In this example we wanted to know at which strain along [110] under uniaxial stress the minimum direct gap of GaAlN2 (P4/mmm) reached 2.94 eV, within 0.01 eV. We answered this with r2SCAN calculations in the unnamed code. We restricted ourselves to -0.5, 0, +0.5 and +1 %, because no calculations could be carried out at any other setting.

We started at 0 % and got 2.92 eV. Too low. One run did not tell us the direction, so we made a second one at +1 % and got 2.78 eV. The change went against us, so we tried -0.5 % on the opposite side. It gave 2.94 eV. Since this was close enough to the target of 2.94 eV, no further runs were needed.